This search goes through 12 crystals that contain scandium to find one with an elastic constant C12 of 77.8 GPa within 5.0 GPa. The calculations use PET-OMat-S in UPET, one crystal at a time.

The table below gives the mean nearest-neighbour distance of the candidates, as obtained in earlier calculations.

| candidate | mean nearest-neighbour distance (Å) |
|---|---|
| ScReC2 (P6_3/mmc) | 2.188 |
| ScAlCdAg (F-43m) | 2.924 |
| ScPdSb (half-Heusler) | 2.762 |
| Sc3InN4 (R-3m) | 2.270 |
| ScMn6Si3Sn3 (P-6m2) | 2.587 |
| ScPb3B3 (R3m) | 2.072 |
| Y3Sc3AlN7 (R3m) | 2.292 |
| ScS (NiAs type) | 2.633 |
| ScTaGe2Te2 (P4mm) | 2.840 |
| ScIn3C3 (P6_3/mmc) | 2.292 |
| Sc2CuSiN4 (P-6m2) | 1.957 |
| YScAlN3 (P3m1) | 2.228 |

The choice of candidates is guided by earlier results for crystals that contain scandium, in which a larger mean nearest-neighbour distance mostly came with a lower elastic constant C12.

We start with ScAlCdAg, which gives 67.8 GPa.

This is too low, so a crystal with a smaller mean nearest-neighbour distance is next: ScTaGe2Te2, whose mean nearest-neighbour distance is 2.840 Å. It gives 59.2 GPa.

Contrary to the rule of thumb, ScTaGe2Te2 lies further from the target than before. So the mean nearest-neighbour distance does not decide alone, and we go on. To bring the value up, we go to a smaller mean nearest-neighbour distance. The candidate ScPdSb, at 2.762 Å, gives 76.8 GPa.

Since this is within the tolerance of the target, no further crystals need to be examined.